The goal is a mean nearest-neighbour distance of 2.5206 Å for Al3Cu2Ru5 (P2/m), within 0.0030 Å. We vary the pressure and calculate each setting with PET-OMat-S in UPET. We pick the answer from 0, 5, 10, 15 and 20 GPa, because those are the only settings we can run.

Our first run uses 0 GPa and returns 2.5737 Å. With the value too high, we turn to 5 GPa, because pressure usually brings the atoms closer together. This run gives 2.5537 Å. A straight line through the last two runs reaches the target at about 13.3 GPa. The nearest available setting is 15 GPa, which gives 2.5195 Å. The result falls within the tolerance, and we stop after three runs.